Finding the biaxial strain in the (11-20) plane that gives Bi (R-3m) its wanted volume per atom

This search targets a volume per atom of 34.02 Å³, within 0.07 Å³, for Bi (R-3m). The variable is the biaxial strain in the (11-20) plane, and mBEEF calculations in VASP supply each value. Only the settings -1.6, -0.8, 0, +0.8 and +1.6 % enter the calculations, so the answer must come from among them.

The search starts at 0 %, where the result is 34.75 Å³. The search now has a value that is too high. Because stretching a crystal usually gives it more volume, it turns to -1.6 %, and this run produces 34.01 Å³. This is within the tolerance of the target value, so the search ends.